### Finding the biaxial strain in the (001) plane at which FeN (zinc blende) has a desired mean nearest-neighbour distance

This study addressed the biaxial strain in the (001) plane required for a mean nearest-neighbour distance of 1.8276 Å in FeN (zinc blende), within 0.0006 Å. The mean nearest-neighbour distance was calculated with PBE using CP2K 2026.2. Only the settings -2.4, -1.2, 0, +1.2 and +2.4 % were available for the calculations.

A first calculation was performed at 0 % and yielded 1.8327 Å. It is known that stretching a crystal usually moves its atoms apart. As the current value was too high, -2.4 % was tried next and yielded 1.8258 Å.

The target lay between the results at -2.4 % and 0 %, so the next run was made at -1.2 %, between them. It gave 1.8289 Å. No setting satisfied the tolerance. The target of 1.8276 Å fell between the results for -2.4 % and -1.2 %, which are neighbours among the available settings. -1.2 % gave the nearest value, 1.8289 Å. A straight-line interpolation between the two results reached the target at about -1.7 %.

The following table records every run described above, in chronological order.

| strain (%) | mean nearest-neighbour distance (Å) |
|---|---|
| 0 | 1.8327 |
| -2.4 | 1.8258 |
| -1.2 | 1.8289 |